To find the share of Ni replaced by Au that brings the lattice parameter c of FeNi6Pt (P4/mmm) to 6.9275 Å (within 0.0070 Å), I ran a series of PBEsol calculations in VASP. Keep in mind that I can only compute at 0, 4.17, 8.33 and 16.67 %.

I started at 8.33 % and got 6.9775 Å. That is too high, and one run doesn't tell me which way to go, so I made a second run at 4.17 %. It gives 7.0460 Å.

That moves the value the wrong way, so I went to 16.67 % instead. The result is 6.9255 Å. That is within the tolerance, so I stopped there. For exactly 6.9275 Å, interpolation between the runs gives about 16.35 %.